## Search among crystals that contain silicon for a given maximum zone-centre phonon frequency without LO shift

Among 13 crystals that contain silicon, we look for one with a maximum zone-centre phonon frequency without LO shift of 436 cm⁻¹, to within 20 cm⁻¹. Candidates are calculated one after another with GFN1-xTB in tblite.

From earlier calculations, the mean nearest-neighbour distance of every candidate is known. The values are:

```
candidate    structure  mean nearest-neighbour distance (Å)
TaSi4Ge5         I-4m2                                2.440
Si2CN4          P2_1/m                                1.591
TaSi3Ge3C         P3m1                                2.238
Si3Ge5Sn2        I-4m2                                2.488
Co3PdSi4            Pm                                2.358
Si4PbC5           P3m1                                1.941
Si3Ge13           P3m1                                2.487
Si2PbN4          I-42d                                1.812
Si4PbC5             Cm                                1.945
Si4Ge5Sn          Imm2                                2.463
Si4Sn              R3m                                2.433
SiGe4Sn             C2                                2.481
Si6Ge3Sn2C5       P3m1                                2.065
```

The choice is guided by earlier results for crystals that contain silicon: in these, a larger mean nearest-neighbour distance mostly comes with a lower maximum zone-centre phonon frequency without LO shift.

We start with Si3Ge5Sn2. The result is 338 cm⁻¹. The value is below the target. The next candidate, Co3PdSi4, has a smaller mean nearest-neighbour distance of 2.358 Å and yields 409 cm⁻¹. Fitting a straight line to the last two results gives a mean nearest-neighbour distance of roughly 2.309 Å. Of those left, TaSi3Ge3C (2.238 Å) is nearest, and its value is 765 cm⁻¹. After three runs, the search stops here. The rule and the results so far place the mean nearest-neighbour distance of the wanted crystal between 2.238 Å and 2.358 Å. No untried candidate has a mean nearest-neighbour distance in that range. The closest value came from Co3PdSi4, with 409 cm⁻¹.